### Value of the biaxial strain in the (0001) plane for a chosen volume per atom in Hf2TiC3 (P-3m1)

Which biaxial strain in the (0001) plane gives Hf2TiC3 (P-3m1) a volume per atom of 11.2 Å³, within 0.1 Å³? Runs with PET-OMAD-S in UPET settle the question. Calculations are available only at the following settings: -1.5, -0.75, 0, +0.75 and +1.5 %.

The run at 0 % comes first and gives 11.5 Å³. Because stretching a crystal usually gives it more volume and the value so far is too high, -1.5 % is the setting to try next. It gives 11.2 Å³. With this value inside the tolerance, the search is complete after two runs.